## How to pick, from crystals of space group Pmmm that contain silicon, a crystal with a chosen longitudinal speed of sound

Our question: among 9 crystals of space group Pmmm that contain silicon, which one has a longitudinal speed of sound of 5.9 km/s, to within 0.1 km/s? Each candidate is calculated separately with MACE-MPA-0 in MACE 0.3.16.

Here is the mean atomic mass of each candidate, known before the search begins.

<table>
<tr><th>candidate</th><th>mean atomic mass (u)</th></tr>
<tr><td>TiSi2SnO8</td><td>29</td></tr>
<tr><td>ZrNbSiGe</td><td>71</td></tr>
<tr><td>ZrHfSiSnO8</td><td>45</td></tr>
<tr><td>ZrTaSiGe</td><td>93</td></tr>
<tr><td>NiPd3Si8</td><td>50</td></tr>
<tr><td>HfSiSn2O8</td><td>48</td></tr>
<tr><td>Hf4TiSiGeSnO16</td><td>52</td></tr>
<tr><td>SiGe2SnO8</td><td>35</td></tr>
<tr><td>NbVSi2</td><td>50</td></tr>
</table>

Among crystals of space group Pmmm that contain silicon, earlier results show that the longitudinal speed of sound is mostly lower when the mean atomic mass is higher. This guides our choice of candidate.

Starting with SiGe2SnO8, we get a longitudinal speed of sound of 8.0 km/s. Too high. The next candidate should have a higher mean atomic mass, so we take ZrNbSiGe, at 71 u, and get 5.6 km/s. The result is below the target. Following the rule of thumb, we move to a lower mean atomic mass and choose Hf4TiSiGeSnO16 (52 u), which gives 6.7 km/s. The search is now finished, and it has not found the crystal we were after. From the rule behind the search and the values computed so far, the mean atomic mass should fall between 52 u and 71 u. Checking the remaining candidates shows that none of them is in this range. The nearest result came from ZrNbSiGe, at 5.6 km/s.